Question for this entry: which of the 12 crystals that contain gallium reaches an estimated Vickers hardness of 4.27 GPa (within 0.07 GPa)? Each candidate gets its own GFN1-xTB calculation in tblite 0.8.0. I collected the bulk modulus of the candidates from earlier calculations:

| candidate | bulk modulus (GPa) |
|---|---|
| Al3Ga2As3P2 (R3m) | 65 |
| Ga2InAs3 (P6_3mc) | 60 |
| AlGa2P3 (I-4m2) | 69 |
| Al5Ga3As4P4 (Cm) | 49 |
| Al2Ga3InP6 (C2) | 71 |
| Ga4InAs5 (I-4) | 60 |
| Al3Ga2InAs3P3 (Cm) | 62 |
| AlGa5As5P (Pm) | 57 |
| Al2Ga4As5N (P3m1) | 65 |
| Ga3InAs2P2 (Fmm2) | 67 |
| AlGa4As3P2 (Cm) | 60 |
| AlGa3SbP3 (Pmm2) | 67 |

Among crystals that contain gallium, a higher bulk modulus has mostly gone with a higher estimated Vickers hardness in earlier results, so I let that guide the choice.

1. Starting with Al2Ga3InP6, I get an estimated Vickers hardness of 5.48 GPa.
2. That is too high, so next is a crystal with a lower bulk modulus: Ga2InAs3, at 60 GPa. It gives 3.73 GPa.
3. The linear estimate from the last two results is a bulk modulus of about 63 GPa. The closest remaining candidate is Al3Ga2InAs3P3, at 62 GPa, which gives 4.32 GPa.

This is within tolerance, so the search ends here after three runs.